Finding a target band gap on the k-point mesh among crystals of space group Cmcm

The question is which of these 8 crystals of space group Cmcm has a band gap on the k-point mesh of 0.95 eV, within 0.03 eV. The band gap on the k-point mesh is calculated with PBE+U in VASP, one candidate at a time. Gaps under 0.1 eV are given as zero.

The table lists the formation energy for each candidate, as obtained in earlier calculations.

```
candidate  formation energy (eV/atom)
VCrO4                           -2.35
Mn2SnO5                         -1.95
HfCo2O5                         -2.19
SrLi2V2O7                       -2.56
CsCrTlO3                        -1.67
VCoO3F2                         -2.11
Rb2EuZn7                        -0.01
K3FeCuO4                        -1.49
```

In earlier results for crystals of space group Cmcm, the formation energy and the band gap on the k-point mesh mostly move in opposite directions. A higher formation energy therefore points to a smaller band gap on the k-point mesh, and that guides the choice. The search begins with HfCo2O5, which gives 1.18 eV. That is too high, so the next pick has a higher formation energy: Mn2SnO5, with -1.95 eV/atom. It gives 0.94 eV. This is close enough to 0.95 eV, and the search ends here after two runs.